In6S7 (P2_1/m): setting the formation energy by adjusting the share of In replaced by Al

You wanted to know what share of In replaced by Al brings the formation energy of In6S7 (P2_1/m) to -0.74 eV/atom, give or take 0.02 eV/atom. I ran PBEsol calculations in the unnamed code to find out. We can run at 0, 25, 50, 75 and 100 %, but not at anything in between or beyond those.

At 25 %, the starting point, the result was -0.63 eV/atom. Too high, then, though from one point there's no telling which way to go. I therefore did a second run at 0 %, which came out at -0.56 eV/atom.

Drawing a straight line through the last two results gives about 64 % for the target. The closest setting I could use was 75 %, and there the result was -0.81 eV/atom. Going by a straight line through the two most recent runs, the target should lie near 54 %. I used the nearest available setting, 50 %, which gave -0.73 eV/atom. That falls within the tolerance, so no further runs were needed.